At which strain along [0001] under uniaxial stress does the volume per atom of Al2In3P5 (R3m) come to 23.434 Å³, within 0.020 Å³? Calculations with PBEsol, carried out in VASP, are used to answer this. A run may be performed at each of the settings 0, +0.8, +1.6 and +2.4 %, but at no other setting.

Starting at +1.6 %, the calculation gives 23.547 Å³.
The current value is too high. It is known that stretching a crystal usually gives it more volume, so the search continues with +0.8 %, which yields 23.444 Å³.
This lies within the tolerance of the target value, and no further runs are needed.